# A wanted mean nearest-neighbour distance within a set of crystals of three elements

We have 8 crystals of three elements and want one with a mean nearest-neighbour distance of 1.98 Å, give or take 0.04 Å. The mean nearest-neighbour distance is calculated with PET-OMat-S, using UPET, for one crystal at a time. Here are the candidates together with their known mean atomic mass.

| candidate | structure | mean atomic mass (u) |
|---|---|---|
| K4ZnP2 | R-3m | 40.5 |
| WMoO6 | P6/mmm | 47.0 |
| CoAg2Sn | F-43m | 98.3 |
| LiNbO3 | R3m | 29.6 |
| Al4CuRu | R-3m | 45.4 |
| TaNb4N5 | Amm2 | 62.3 |
| BaMnSb2 | I4/mmm | 108.9 |
| VAlO3 | cubic perovskite | 25.2 |

For crystals of three elements, earlier results give a useful rule: the mean atomic mass and the mean nearest-neighbour distance mostly rise together, so a higher mean atomic mass points to a larger mean nearest-neighbour distance. We let this guide the search.

1. For K4ZnP2, our first candidate, the calculation gives 2.85 Å.
2. Too high. We therefore choose VAlO3, with a lower mean atomic mass of 25.2 u, and obtain 1.97 Å.

This crystal is the one we were looking for, since its result lies within the tolerance of the target.